At which share of Ti replaced by Zr does the density of TiO2 (I4_1/amd) come to 4.7 g/cm³, within 0.1 g/cm³? We answer this with LDA+U runs in VASP. The only settings we can calculate are 0, 25, 50, 75 and 100 %.

First run at 0 %: 3.9 g/cm³. The value from the first run, at an end of the range, is too low. The search therefore continues on the remaining side with 25 %, and the result is 4.2 g/cm³.

From the last two runs a straight line gives roughly 67 %. We take 75 % as the nearest setting. Result: 4.7 g/cm³. The value is close enough to 4.7 g/cm³, so the search closes after three runs.